This search asks which of 12 crystals that contain lead reaches a transverse speed of sound of 1.983 km/s, within 0.030 km/s. The transverse speed of sound is computed for a single candidate at each step, with PET-OMat-S+D3(BJ) in UPET. From earlier calculations we already know the mean nearest-neighbour distance of each candidate:

\begin{tabular}{lr}
\hline
candidate & mean nearest-neighbour distance (Å) \\
\hline
CdPbAs2 (I-42d) & 2.668 \\
Si3Ge4Pb (Amm2) & 2.438 \\
Cs4Sn3PbBr12 (Im-3m) & 3.155 \\
MgCdPb2P4 (I-4) & 2.550 \\
CsRbPb2Cl6 (Pmn2\_1) & 2.955 \\
Cs4SnPb3Br12 (Im-3m) & 3.185 \\
Mg3PbSe4 (P-43m) & 2.628 \\
CsNaPb2Br6 (P4/mmm) & 3.215 \\
CsRbPb2I6 (Pmn2\_1) & 3.306 \\
K8SnPbI12 (P2/m) & 3.345 \\
Mg5PbTe2Se4 (Cm) & 2.622 \\
Cd3PbSe4 (Cm) & 2.676 \\
\hline
\end{tabular}

Earlier results give us a hint for crystals that contain lead. Those whose mean nearest-neighbour distance is larger mostly have a transverse speed of sound that is lower, so we pick candidates with that in mind.

1. The first candidate is Cs4Sn3PbBr12, with a transverse speed of sound of 1.455 km/s.
2. Since the result is below the target, we pick a crystal with a smaller mean nearest-neighbour distance, namely Cd3PbSe4 (2.676 Å). It gives 1.249 km/s.
3. This time the rule of thumb fails: Cd3PbSe4 takes us further from the target, which shows that the mean nearest-neighbour distance alone does not decide the outcome. We continue. We need to go up, so we try a smaller mean nearest-neighbour distance: MgCdPb2P4 at 2.550 Å, which gives 1.970 km/s.

That lies close enough to 1.983 km/s, so this is the crystal the search was meant to find.